The aim is to establish the pressure for which the density of Zr2HfTiO8 (P2) lies within 0.009 g/cm³ of 5.737 g/cm³. To this end, runs at several settings were made with PET-OMAD-S in UPET. Only the settings 0, 1.5, 3 and 6 GPa are accessible to calculation.

The initial run is made at 0 GPa. It gives 5.562 g/cm³. At this stage the result is too low. It is known that pressure raises the density, and the search therefore moves to 3 GPa, where the value is 5.653 g/cm³. On a linear estimate from the preceding two runs, the target should be met near 5.8 GPa. The next run is at 6 GPa, the nearest setting available, and gives 5.743 g/cm³. It agrees with the target of 5.737 g/cm³ within the tolerance, which concludes the search.